# Target density in crystals of space group Cmc2_1: candidate search

Search among 8 crystals of space group Cmc2_1 for a density of 5.8 g/cm³, within 0.1 g/cm³. Method: PET-OMat-S in UPET 0.3.1, one candidate per run.

Candidates, with mean atomic mass as already known:

\begin{tabular}{lr}
\hline
candidate & mean atomic mass (u) \\
\hline
Li2La2Si2Ge & 60.1 \\
Mg3Se2S & 43.8 \\
Li2La2Si2Pb & 79.3 \\
Cd3SeS2 & 80.1 \\
Si2N2O & 20.0 \\
Li2La2Si2Sn & 66.7 \\
Ag2SnTe3 & 119.5 \\
Zn3SO2 & 43.4 \\
\hline
\end{tabular}

For crystals of space group Cmc2_1, earlier results indicate that mean atomic masses and densities mostly rise together. Candidates are chosen accordingly.

Candidate 1, Li2La2Si2Ge: density 4.7 g/cm³.

That is too low. Next comes a crystal with a higher mean atomic mass: Li2La2Si2Pb, at 79.3 u. It gives 5.6 g/cm³.

The last two results, joined by a straight line, place the target near a mean atomic mass of 83.6 u. Cd3SeS2, with 80.1 u, is closest of those left. Result: 4.9 g/cm³.

For Cd3SeS2 the result moved the wrong way. This shows that mean atomic mass alone does not determine the outcome. The search continues. Since the value is too low, we turn to Ag2SnTe3, with a higher mean atomic mass of 119.5 u. The result is 5.8 g/cm³.

With a target of 5.8 g/cm³, this crystal meets the criterion, and no further crystals are needed.